# Adjusting the biaxial strain in the (001) plane to reach a set strain normal to the plane in Ba2HfRuO6 (P4/mmm)

We sought the biaxial strain in the (001) plane at which the strain normal to the plane of Ba2HfRuO6 (P4/mmm) reaches -0.6 % to within 0.1 %, using SevenNet-0 calculations in SevenNet. Runs are available at -1.6, -0.8, +0.8 and +1.6 % and at no other settings.

The search started at -1.6 %, where the value obtained was 1.3 %. The current result was too high, and given that a crystal that is stretched in a plane usually gets thinner across it, the appropriate next setting was -0.8 %. This run returned 0.6 %. A straight line through the last two points reaches the target at about +0.57 %. The nearest available setting is +0.8 %, which gave -0.6 %. With this value inside the tolerance, the search was concluded.